At which pressure does the density of C4S3N5 (P-1) reach 2.176 g/cm³, within 0.020 g/cm³? I answer this with r2SCAN+D3(BJ)-ATM calculations in the unnamed code. Runs are possible at 0, 1, 2 and 4 GPa, and at no settings outside this list.

The run at 1 GPa comes first and gives 2.290 g/cm³.
The value so far is too high. Since pressure raises the density, I moved to 0 GPa, which gave 2.168 g/cm³.
The search is complete after two runs, as the result falls within the tolerance.
By interpolation between runs, the setting for exactly 2.176 g/cm³ is about 0.07 GPa.